Among 11 crystals of space group Cm, a crystal with a minimum direct gap of 1.692 eV, within 0.050 eV, is sought. Each candidate is calculated in turn with vdW-DF-C09 using SIESTA 5.4.2.

Earlier calculations give the following values of volume per atom for the candidates.

```
candidate	volume per atom (Å³)
MgZnCd2S4	23.2
MgZnCd2Se4	26.7
Ba2SrTi3O9	12.5
MgZnCd2Te4	32.9
Cd4HgTe5	33.9
Cd2SeS	26.8
SnSeS	24.3
GeSnBi4Te8	32.6
MgZn2O3	11.9
Ga7InAs3P5	22.3
Zn2SeS	21.4
```

The choice of candidates follows a trend seen in earlier results for crystals of space group Cm, where a larger volume per atom mostly goes with a smaller minimum direct gap.

The first candidate is MgZnCd2Se4, with a calculated minimum direct gap of 1.113 eV. With the result too low, the search turns to a smaller volume per atom. Zn2SeS, with 21.4 Å³, gives 1.650 eV. The search ends here, since this crystal meets the target within the tolerance.